## Finding a crystal with a given density of states near the Fermi level among films that contain titanium

Which of 15 films that contain titanium has a density of states near the Fermi level of 1.317 states/eV per atom, within 0.030 states/eV per atom? We calculate the density of states near the Fermi level for one candidate at a time, with PBE in VASP. Earlier calculations give the mean nearest-neighbour distance of each candidate. The table lists them.

| candidate | crystal structure | film | mean nearest-neighbour distance (Å) |
|---|---|---|---|
| TiAl(11-20) | WC type | 5.8 Å | 2.710 |
| HfTiSi2(010) | Pmc2_1 | 5.1 Å | 2.517 |
| Ti4PtSi3(001) | – | 10 Å, Pt at the surface | 2.486 |
| TiMoCS(11-20) | P-6m2 | 4.8 Å | 2.155 |
| Ti2Ag(001) | I4/mmm | 18.1 Å | 2.851 |
| Ti3Al2Ga(001) | P2/m | 13.9 Å | 2.780 |
| TiVSi4(010) | Amm2 | 7.0 Å | 2.454 |
| TiMoP2(010) | Imm2 | 9.9 Å | 2.431 |
| TiCoSi(001) | Pnma | 10.4 Å | 2.363 |
| TiZnNiCu(110) | P4mm | 4.3 Å | 2.455 |
| Ti3Co2Mo(110) | Fmm2 | 6.4 Å | 2.422 |
| Ti2Al3Co5Cu5(100) | – | 7 Å, Ti at the surface | 2.423 |
| Ti2TeO3(100) | – | 9 Å, Te at the surface | 2.048 |
| TiVO4(100) | I-4m2 | 3.8 Å | 1.819 |
| TiMo(001) | – | 10 Å, Ti at the surface | 2.567 |

Earlier data on films that contain titanium show a trend. Those with a larger mean nearest-neighbour distance mostly also have a higher density of states near the Fermi level. We let this trend guide the search. First we calculate TiMoP2(010). We get 0.529 states/eV per atom. The result lies below the target. The next candidate needs a larger mean nearest-neighbour distance. We take Ti2Ag(001) (2.851 Å) and get 1.333 states/eV per atom. This crystal meets the target. No further calculation is needed.